Screening crystals of three elements for a target effective hole mass

Among 10 crystals of three elements, one with an effective hole mass of 1.84 mₑ, within 0.07 mₑ, is sought. Calculations with PBE in VASP are run one candidate at a time. We start from known values of the minimum direct gap. Earlier calculations give them for all candidates, as listed below.

```
candidate  structure  minimum direct gap (eV)
Ta3SbO10        Pmm2                    1.549
WPbO4       I4_1/amd                    3.776
SnSiO4        C222_1                    2.936
HfSnO4         P-4m2                    1.886
In2BN3        P6_3mc                    0.304
HfPb4O6         R-3c                    1.724
MgZn3Te4        P3m1                    1.181
AlIn3P4         Pmm2                    0.960
Li3InO2         R-3m                    1.311
MoS3O12          R-3                    1.162
```

We choose candidates using a trend in earlier results for crystals of three elements. In these, the effective hole mass is mostly larger when the minimum direct gap is larger. The first candidate is SnSiO4. Its effective hole mass comes out at 4.09 mₑ. Since the value is too high, we move to a smaller minimum direct gap. The candidate is MoS3O12 (1.162 eV), which gives 1.51 mₑ. Joining the last two results by a straight line points to a minimum direct gap near 1.389 eV. Li3InO2 is nearest among those left, with 1.311 eV, and gives 1.46 mₑ. For Li3InO2, the value moved away from the target. The rule of thumb fails here, and the minimum direct gap alone does not decide the result. The search continues. Since the value is too low, we move to a larger minimum direct gap. The candidate is Ta3SbO10 (1.549 eV), which gives 1.84 mₑ. This crystal meets the target. The search took four runs.